## Determination of the pressure at which NaZnCO3F (P-6m2) attains a target density

It was to be determined at which pressure the density of NaZnCO3F (P-6m2) comes to 3.816 g/cm³ within 0.010 g/cm³. Calculations were performed with GPAW at the LDA level. Calculations can be performed only at the following settings: 0, 2, 4 and 6 GPa.

The search was started at 0 GPa. The result was 3.750 g/cm³. So far the result is too low. It is known that pressure raises the density. Accordingly, 4 GPa is chosen as the next setting, and 3.890 g/cm³ is obtained. The last two results, joined by a straight line, place the target at about 1.9 GPa. At 2 GPa, the nearest setting available, 3.822 g/cm³ was obtained. The tolerance is met, and the search is concluded with three runs in total.